We now ask at which pressure the lattice parameter c of W2Mo5 (C2/m) reaches 5.225 Å, to within 0.002 Å, and we answer this with calculations using MACE-MPA-0 in MACE. We should keep in mind that runs are possible only at 0, 2.5, 5 and 7.5 GPa.

At 0 GPa, the first calculation gives a value of 5.239 Å. So far the result is too high. Physics tells us that pressure usually shortens the lattice parameters, and following that hint we move to 5 GPa, where the value comes out at 5.214 Å. Fitting a straight line to the last two points, we expect the target at about 2.8 GPa, so the next run is at 2.5 GPa, the nearest available setting. It yields 5.226 Å. That falls within the tolerance, so no further runs are needed, and the search is complete after three runs.

For reference, the runs discussed above are gathered in the following table in the order in which they were made.

\begin{tabular}{lr}
\hline
pressure (GPa) & c (Å) \\
\hline
0 & 5.239 \\
5 & 5.214 \\
2.5 & 5.226 \\
\hline
\end{tabular}